To find the biaxial strain in the (001) plane at which CrFeB8 (P2/m) has a mean nearest-neighbour distance of 1.7768 Å within 0.0005 Å, runs at several settings are calculated with MACE-MPA-0 in MACE. Calculations are available only at -2.4, -1.2, 0, +1.2 and +2.4 %.

At 0 %, the first calculation gives 1.7809 Å. As the value exceeds the target and the direction is not yet known, the next run is at -1.2 %. It gives 1.7838 Å.

The last two runs, joined by a straight line, point to about +1.7 %. The nearest setting on offer is +1.2 %. It gives 1.7788 Å. By a linear estimate from the last two runs, the target lies at about +2.2 %. The closest setting that can be used is +2.4 %, and it gives 1.7770 Å. This meets the target: at +2.4 % the value is 1.7770 Å, close enough to 1.7768 Å. The search took four runs.